Selection of a crystal with a chosen maximum zone-centre phonon frequency without LO shift from crystals of four elements

Candidates from a set of 8 crystals of four elements are calculated in turn, with PET-OMAD-S in UPET, until one has a maximum zone-centre phonon frequency without LO shift within 20 cm⁻¹ of 972 cm⁻¹.

Listed below is the mean atomic mass, already available, for each candidate.

| candidate | structure | mean atomic mass (u) |
|---|---|---|
| Hg4Te2SeS | P3m1 | 146 |
| Hf2TaVC2 | Cm | 102 |
| Zn2PbSbP | P4mm | 98 |
| TaNbV2O10 | P4 | 38 |
| AlGaInAs3 | Imm2 | 73 |
| Zr3Hf3Al6C10 | P-3m1 | 50 |
| Ga2In2AsN3 | R3m | 61 |
| BaCuSF | P4/nmm | 63 |

Earlier results for crystals of four elements show that those with a higher mean atomic mass mostly have a lower maximum zone-centre phonon frequency without LO shift. This guides the choice. Ga2In2AsN3 is calculated first and gives a maximum zone-centre phonon frequency without LO shift of 620 cm⁻¹. This is too low, so a crystal with a lower mean atomic mass is next: TaNbV2O10, with 38 u. It gives 976 cm⁻¹. The search is complete. This crystal is the one that was looked for.